# Finding the share of Ga replaced by Al that gives GaIr (CsCl type) a target volume per atom

We look for the share of Ga replaced by Al at which GaIr (CsCl type) has a volume per atom of 13.55 Å³, within 0.02 Å³, and run PET-OMAD-S calculations in UPET to find it. A run is possible at 0, 25, 50, 75 and 100 %, and at no setting in between or beyond.

The first run, at 25 %, gives 13.65 Å³.
Since the value is too high and one run gives no direction, the next run goes to 0 %. It returns 13.76 Å³.
A straight line through the last two runs reaches the target at about 48 %. The nearest available setting is 50 %, which gives 13.55 Å³.
That matches the target of 13.55 Å³ within the tolerance, and the search ends after three runs.